For YNiBi (half-Heusler), which biaxial strain in the (001) plane gives a volume per atom of 22.42 Å³ within 0.07 Å³? Calculations with PBEsol in VASP decide. Given: calculations can be carried out at -2, -1, 0, +1 and +2 % and at no intermediate or further setting.

First run, at 0 %: 21.74 Å³.
The value so far is too low. Since stretching a crystal usually gives it more volume, the next setting is +2 %, on the side this indicates. It gives 22.42 Å³.
The result lies within the tolerance around the target 22.42 Å³. The search stops after two runs.